The target here is a band gap of 0.869 eV for BaSe (rock salt), accepted within 0.100 eV. Runs at different values of the share of Ba replaced by Pb are calculated with HSE06@PBE in GPAW until one meets it. Before these calculations, the structures had been relaxed with a different method, PBEsol. Only the settings 0, 25, 50, 75 and 100 % can be computed.

The starting point is 0 %, and the result there is 2.688 eV. The first run used the setting at one end of the available range, and its result was too high. Only settings on one side of it remain, so the next run uses 50 %, which gives 1.467 eV. From the last two runs, a linear estimate puts the target at about 74 %. The run is made at 75 %, the nearest available setting, and gives 0.913 eV. That is close enough to the target of 0.869 eV, and the search stops after three runs.